Finding the pressure that gives CS2 (rutile) the wanted band gap

For CS2 (rutile), I'm looking for the pressure that gives a band gap of 2.57 eV ± 0.05 eV, using AK13 in VASP. These runs start from structures that HSE06+D3 had already relaxed. For this check, the available settings are 0, 1.5, 3 and 4.5 GPa, so the answer has to come from one of those.

The first calculation, at 3 GPa, gives 2.83 eV. The value is above the target, but one run says nothing about the slope. A second run at 1.5 GPa gives 3.10 eV. A straight line through the last two runs reaches the target at about 4.4 GPa. The nearest available setting is 4.5 GPa, which gives 2.57 eV. Close enough to the target of 2.57 eV. Done after three runs.